Among 11 crystals that contain niobium, one is sought whose Young's modulus is 132 GPa within 10 GPa. Calculations with PET-MAD-S 1.6 in UPET 0.3.1 are run on one candidate after another. From earlier calculations, we already know the formation energy of every candidate. The table lists them.

| candidate | formation energy (eV/atom) |
|---|---|
| ScNbB2 (Pmn2_1) | -0.77 |
| TiTa2NbC4 (R3m) | -0.83 |
| Nb2W3 (Fmmm) | -0.04 |
| Nb6InPb (Pm-3) | -0.03 |
| Ta2Nb2CN3 (Cm) | -1.08 |
| NbP (NiAs type) | -1.05 |
| Zr4Ti2NbMoSi8 (Cm) | -0.78 |
| Hf2Nb2VC5 (R3m) | -0.83 |
| Ti2Nb2CN3 (Cmmm) | -1.42 |
| Zr2NbCN2 (Immm) | -1.48 |
| SrTaNb2C6 (Cm) | -0.05 |

The choice is guided by earlier results for crystals that contain niobium. There, crystals with a higher formation energy mostly had a lower Young's modulus.

1. We start with ScNbB2 and get 339 GPa.
2. The result is too high. We move to Nb2W3, whose formation energy is higher at -0.04 eV/atom, and get 214 GPa.
3. The last result sits above the target. Next comes Nb6InPb, with its higher formation energy of -0.03 eV/atom, and it gives 138 GPa.

This crystal meets the target, and we stop.